Which biaxial strain in the (001) plane gives SnF4 (I4/mmm) the in-plane stress we want?

For SnF4 (I4/mmm), which biaxial strain in the (001) plane gives an in-plane stress of 3.7 GPa, within 0.4 GPa? I find out by running r2SCAN+D3(BJ) calculations in GPAW. I can only run the calculations at -1.6, -0.8, +0.8 and +1.6 %, so the answer must be picked from these settings.

I begin with +0.8 %, which yields 2.4 GPa. The current result is too low. I use the fact that more stretching needs more tensile stress to choose the side, and run +1.6 %. The result is 4.5 GPa. I have to stop without a setting that fits. +0.8 % and +1.6 % sit next to each other and bracket 3.7 GPa, but each result is outside the tolerance. Of the two, +1.6 % comes closest at 4.5 GPa. On a straight line between them, the target would be met at about +1.30 %.